We have 9 crystals that contain zinc, and we want to find one with a band gap of 2.2 eV, within 0.1 eV. The band gap is calculated with evGW0@PBEsol in VASP, one candidate at a time. Before these calculations, the crystal structures had been relaxed with r2SCAN.

Before we start, it helps to look at the known mean atomic mass of each candidate, listed below.

| candidate | mean atomic mass (u) |
|---|---|
| Zn2AlAgS4 (I-42m) | 49.2 |
| ZnGa2SiN4 (I-42m) | 36.1 |
| Zn2SeS (I-42d) | 60.4 |
| ZnTe (P6_422) | 96.5 |
| ZnGa2SnN4 (I-42m) | 47.4 |
| ZnCd3S4 (I-42m) | 66.4 |
| ZnGa2GeN4 (I-42m) | 41.7 |
| Zn2AlAgSeS3 (Cm) | 55.1 |
| MgZn2O3 (P3m1) | 33.8 |

Earlier calculations on crystals that contain zinc show a trend that guides our choice: crystals of this kind with a higher mean atomic mass mostly have a smaller band gap.

To begin, we calculate ZnGa2GeN4 and obtain a band gap of 3.1 eV. Since the value exceeds the target, the next candidate should have a higher mean atomic mass. The calculation for Zn2SeS, whose mean atomic mass is 60.4 u, gives 2.9 eV. To bring the value down, a crystal with a higher mean atomic mass is needed. ZnCd3S4, with a mean atomic mass of 66.4 u, gives 2.3 eV. This matches the target of 2.2 eV, so this crystal is the one we were looking for. The search took three runs.